## Exercise: finding a target degree of spin polarisation near the Fermi level among crystals that contain iron

The task is to find, among 13 crystals that contain iron, one with a degree of spin polarisation near the Fermi level of 9.3 % within 2.0 %. Candidates are calculated one after another using PBE+rVV10L in VASP. The crystal structures had been relaxed with PBEsol before these calculations were carried out.

For every candidate, the mean atomic mass is already known and is given in the following table.

| candidate | structure | mean atomic mass (u) |
|---|---|---|
| LaFeO3 | cubic perovskite | 49 |
| FeCo | Cmmm | 57 |
| TaFeGe | P-62m | 103 |
| LaFeO3 | R-3c | 49 |
| YScFe4 | F-43m | 60 |
| Fe3Ge | Cu3Au type | 60 |
| Zn3FeNi3Ge | P4mm | 63 |
| FeCu2GeS4 | I-42m | 48 |
| FeNi3Ir3Ge | P4mm | 110 |
| FeCo3Ni3Ge | P4mm | 60 |
| CrFeGe | P-62m | 60 |
| FeTe | NiAs type | 92 |
| Mn3Zn4Fe | P4/mmm | 60 |

For crystals that contain iron, previous calculations suggest that as the mean atomic mass rises, the degree of spin polarisation near the Fermi level tends to fall. We choose the next candidate on that basis.

For FeNi3Ir3Ge, the first candidate, the calculated degree of spin polarisation near the Fermi level is 1.3 %. This is too low, so the next candidate should have a lower mean atomic mass: TaFeGe, with 103 u. It gives 4.3 %. A linear estimate from the last two results suggests a mean atomic mass of about 91 u. Among those left, FeTe is nearest, with 92 u. Its result is 8.6 %. That matches the target of 9.3 % within the tolerance, and the search is complete after three runs.